Which share of Mg replaced by Zn gives MgWN2 (P6_3/mmc) the right band gap

We want to find the share of Mg replaced by Zn at which MgWN2 (P6_3/mmc) has a band gap of 1.188 eV, give or take 0.040 eV. To get there, we run G0W0@r2SCAN in VASP. The atomic positions and cells were relaxed with r2SCAN first. We can only run it at 0, 25, 50, 75 and 100 %, so those are the settings to pick from.

First try: 25 %, which gives 1.265 eV. We're over the target. To see which way things go, we try 75 %, and that gives 0.899 eV. With the target between the runs at 25 % and 75 %, 50 % is the natural next step. It gives 1.052 eV. The target of 1.188 eV lies between the results for 25 % and 50 %, which are neighbouring settings, but neither one is within the tolerance. The closer of the two is 25 %, at 1.265 eV. A straight line between the two results would hit the target at about 34 %.

Here are all the runs from above, in the order we did them.

\begin{tabular}{lr}
\hline
share replaced (\%) & band gap (eV) \\
\hline
25 & 1.265 \\
75 & 0.899 \\
50 & 1.052 \\
\hline
\end{tabular}